The task is to find the share of Sc replaced by Zr at which ScRuP (P-62m) has a lattice parameter a of 6.492 Å, to within 0.006 Å. The calculations use MACE-MPA-0 in MACE. We can only run the calculation at the following settings: 0, 33.3, 66.7 and 100 %.

At 33.3 %, the starting point, the result is 6.566 Å. The value is above the target, but one run does not show the direction. So we try 0 %, which gives 6.599 Å. Since the result moved away from the target, we try the other side at 100 %, which gives 6.489 Å. This matches the target of 6.492 Å within the tolerance, so the search stops after three runs. By interpolation, the setting for exactly 6.492 Å is about 97.4 %.